Candidates from crystals of space group P4/mmm that contain ruthenium for a required elastic constant C13

Using SevenNet-0 in SevenNet, calculate the elastic constant C13 of 15 crystals of space group P4/mmm that contain ruthenium one by one until one comes to 219 GPa within 5 GPa.

Previously calculated mean nearest-neighbour distance per candidate:

| candidate | mean nearest-neighbour distance (Å) |
|---|---|
| NiPt2Ru | 2.701 |
| Fe2PtRu | 2.620 |
| CoRuBi2O6 | 2.107 |
| MnAl2Ru | 2.586 |
| Ti2Ta2NbRu5 | 2.709 |
| KLaRu2O6 | 2.136 |
| TiNb3Ru4 | 2.705 |
| Al4Ni3Ru | 2.528 |
| V4CoRu | 2.421 |
| TaCo2Ru | 2.618 |
| Al2CoCuRu2 | 2.550 |
| Ta5RuW4 | 2.795 |
| CoRuSi2 | 2.452 |
| Sr2ZrRuO6 | 2.185 |
| Ba2ZrRuO6 | 2.223 |

Within crystals of space group P4/mmm that contain ruthenium, earlier results suggest that a larger mean nearest-neighbour distance mostly means a higher elastic constant C13. Candidates picked with that in mind.

The first crystal calculated is CoRuBi2O6, giving 170 GPa. The value is too low, so the next pick has a larger mean nearest-neighbour distance. Ba2ZrRuO6, with 2.223 Å, gives 97 GPa. The result for Ba2ZrRuO6 moved away from the target, against the rule of thumb, so mean nearest-neighbour distance is not all that counts. Carrying on. Going to a larger mean nearest-neighbour distance because the value is too low: Ti2Ta2NbRu5, mean nearest-neighbour distance 2.709 Å, result 214 GPa. Match found: this is the crystal that was looked for. Search closed.